### Screening crystals of three elements for a given formation energy

The task is to find, among 10 crystals of three elements, one with a formation energy within 0.04 eV/atom of -1.22 eV/atom. Each candidate requires a separate PBE calculation in VASP.

Values of mean atomic mass, already known for all candidates, are as follows.

```
candidate  structure  mean atomic mass (u)
Al3Co2Rh       P-3m1                  50.3
WMoC        P2_12_12                  97.3
NbFeS4          Cmmm                  46.2
KBiO3            R-3                  59.2
Sc3InC         Pm-3m                  52.3
Mg3Cu5O8          Pm                  32.4
Mg3In3Ge2         Pm                  70.3
SrNi5As3        Cmcm                  67.3
Sn3CO8          P3m1                  41.3
TiTa3C4         Pmmm                  79.8
```

For crystals of three elements, earlier results indicate that the formation energy is mostly higher where the mean atomic mass is higher. The search uses this as a guide.

Run 1: Sn3CO8, -0.96 eV/atom.

Since the value lies above the target, Mg3Cu5O8 is chosen for its lower mean atomic mass of 32.4 u. It yields -1.23 eV/atom.

With this result the crystal matches the target of -1.22 eV/atom within the tolerance, and the search stops.